At which strain along [0001] under uniaxial stress does the transverse strain of GaIn7Sb7As (R3m) reach 0.60 %, within 0.05 %? PBE calculations in Quantum ESPRESSO 7.5 answer this. The answer is limited to the computed settings, which are -2.4, -1.2, +1.2 and +2.4 %.

The first run, at +1.2 %, gives -0.26 %.

So far the value is too low. It is known that a crystal that is stretched in one direction usually shrinks across it. Accordingly -2.4 % is tried next and yields 0.58 %. This value is close enough to 0.60 %, so no further runs are needed. Total: two runs.